To find which of 11 crystals of space group I4/mcm has a density of 3.96 g/cm³, within 0.30 g/cm³, we run PET-MAD-S 1.6 calculations in UPET 0.3.1 on one candidate at a time. This table lists the known mean atomic mass of each candidate.

<table>
<tr><th>candidate</th><th>mean atomic mass (u)</th></tr>
<tr><td>RbInTe2</td><td>113.87</td></tr>
<tr><td>RuSn2</td><td>112.83</td></tr>
<tr><td>AlTlCl4</td><td>62.19</td></tr>
<tr><td>KHCl2</td><td>27.75</td></tr>
<tr><td>CsPbCl3</td><td>89.29</td></tr>
<tr><td>InTlS2</td><td>95.83</td></tr>
<tr><td>W2B</td><td>126.16</td></tr>
<tr><td>Al5Cu</td><td>33.08</td></tr>
<tr><td>KHF2</td><td>19.53</td></tr>
<tr><td>Zr2Rh</td><td>95.12</td></tr>
<tr><td>KHBr2</td><td>49.98</td></tr>
</table>

Earlier results for crystals of space group I4/mcm show that those with a higher mean atomic mass mostly have a higher density. We use this to guide the choice. Starting with KHBr2, we get a density of 3.00 g/cm³. That is too low, so the next crystal should have a higher mean atomic mass: CsPbCl3, with 89.29 u. It gives 4.17 g/cm³. So this is the crystal we wanted, found after two runs.